Here the question is which crystal among 12 crystals of two elements reaches a minimum direct gap of 6.6 eV, within 0.2 eV. We calculate the minimum direct gap candidate by candidate with HSE06 in VASP 6.6.1. The structures entering these calculations come from an earlier relaxation with PBEsol. The mean atomic mass of every candidate is known in advance and is given in the following table.

| candidate | mean atomic mass (u) |
|---|---|
| Ca3Sb2 (P-3m1) | 72.75 |
| KCl (rock salt) | 37.27 |
| CdS (P6_3mc) | 72.23 |
| PbI2 (Pnma) | 153.67 |
| SrS (rock salt) | 59.84 |
| InF3 (P-3m1) | 42.95 |
| Cu2Se (Pn-3m) | 68.69 |
| AlN (rock salt) | 20.49 |
| SrO (rock salt) | 51.81 |
| Cs2Pt (P6_3/mmc) | 153.63 |
| SrSe (rock salt) | 83.30 |
| InF3 (R-3c) | 42.95 |

The choice of candidates is guided by earlier results for crystals of two elements, in which a higher mean atomic mass mostly comes with a smaller minimum direct gap.

We start with CdS, whose minimum direct gap comes out as 2.2 eV. Too low. A crystal with a lower mean atomic mass should bring us closer, so we try AlN with 20.49 u, which gives 7.2 eV. A straight line through the last two results puts the target at a mean atomic mass of about 26.70 u. Nearest remaining: KCl (37.27 u), which gives 6.7 eV. KCl meets the target of 6.6 eV with 6.7 eV, after three runs.